Which of the films that contain silver has the required band gap

We look among 15 films that contain silver for one with a band gap of 1.424 eV, to within 0.090 eV. Each candidate is calculated separately with r2SCAN in the unnamed plane-wave code. For each candidate we already have the mean nearest-neighbour distance from previous calculations, as listed here:

```
candidate          crystal structure                    film  mean nearest-neighbour distance (Å)
Ag2SO3(001)                   P2_1/c                   4.7 Å                                 1.74
Cd2Ag3BiO6(010)                 C2/m                  10.1 Å                                 2.10
Th2Ag(101)                    I4/mcm                   4.5 Å                                 3.08
Al2CuAgTe4(100)                I-42m                   6.1 Å                                 2.53
TaAgS3(110)                     Cmcm                  13.0 Å                                 2.45
Ag2S3(100)                      Fdd2                  12.0 Å                                 2.22
Cs3K2AgSb2(10-10)               R-3m                   8.9 Å                                 3.24
BeAg2SnS4(100)                   I-4                   5.6 Å                                 2.21
In4CuAg(100)                    I422                   6.8 Å                                 2.71
Ag4TeSe5(110)                   I4/m                  18.5 Å                                 2.72
Ag2SiSe3(100)                 Cmc2_1                  18.0 Å                                 2.38
AlCu5Ag3(100)                      –  8 Å, Ag at the surface                                 2.52
AlAgO2(10-10)               P6_3/mmc                   5.0 Å                                 1.90
Cu2Ag3(101)                   P4/nmm                  11.2 Å                                 2.64
CsAg3S2(100)                    C2/m                  14.6 Å                                 2.65
```

In earlier results for films that contain silver, candidates with a larger mean nearest-neighbour distance mostly showed a smaller band gap. That trend guides the selection here.

Run 1: Ag2SO3(001), giving 2.746 eV.

Since the value is too high, the next choice is Ag2SiSe3(100), whose mean nearest-neighbour distance of 2.38 Å is larger. It yields 1.375 eV.

This crystal falls within the tolerance of the target, so the search ends with it.